I ask at which pressure the lattice parameter c of SrSnBr4 (P4/nmm) reaches 11.6972 Å, within 0.0300 Å, and answer it with optB88-vdW calculations in SIESTA. The available settings are limited to 0, 1, 2, 3 and 4 GPa. No other settings can be run.

Beginning with 4 GPa, I get 11.1319 Å.
So far the result is too low. It is known that pressure usually shortens the lattice parameters. This points me to 2 GPa, and that run gives 11.3713 Å.
From the last two runs, a straight line points to about -0.7 GPa. At 0 GPa, the nearest available setting, the result is 11.7015 Å.
The result falls inside the tolerance, and I stop the search at this point.